The task is to find, among 15 crystals that contain tellurium, a crystal whose maximum zone-centre phonon frequency without LO shift is 229.47 cm⁻¹ to within 6.00 cm⁻¹. Candidates are computed one by one with PBE in the unnamed plane-wave code. From earlier calculations, the candidates have these values of mean nearest-neighbour distance:

| candidate | structure | mean nearest-neighbour distance (Å) |
|---|---|---|
| ZrGeTe | P4/nmm | 2.8797 |
| Ga2Te5 | I4/m | 2.7340 |
| CdPbTe2 | R-3m | 3.1292 |
| NaLiSc2Te4 | P4/mmm | 2.9253 |
| CdPb2TeSe2 | Immm | 3.0231 |
| CeTeO | half-Heusler | 2.9196 |
| Sc2GeTe3Se | Imm2 | 2.7860 |
| B2Te5 | I4/m | 2.3990 |
| YTe | rock salt | 3.0846 |
| GaInTe2 | I222 | 2.9102 |
| HgSnPb4Te6 | P-3m1 | 3.2111 |
| GeSb2Te3Se | Imm2 | 2.7977 |
| CdHg2Te2Se | P3m1 | 2.7911 |
| InMo3Te3 | P6_3/m | 2.8694 |
| GaCuTe2 | I-42d | 2.6153 |

Among crystals that contain tellurium, a larger mean nearest-neighbour distance has mostly gone together with a lower maximum zone-centre phonon frequency without LO shift in earlier results, and we use this to choose.

The first candidate is B2Te5, with a maximum zone-centre phonon frequency without LO shift of 619.27 cm⁻¹.

That is too high, so next we take a crystal with a larger mean nearest-neighbour distance: CdPb2TeSe2, whose mean nearest-neighbour distance is 3.0231 Å. It gives 116.12 cm⁻¹.

A straight line through the last two results puts the target at a mean nearest-neighbour distance of about 2.8825 Å. Of the candidates left, ZrGeTe comes nearest (2.8797 Å), and it gives 227.12 cm⁻¹.

So this crystal is the answer, matching 229.47 cm⁻¹ closely enough.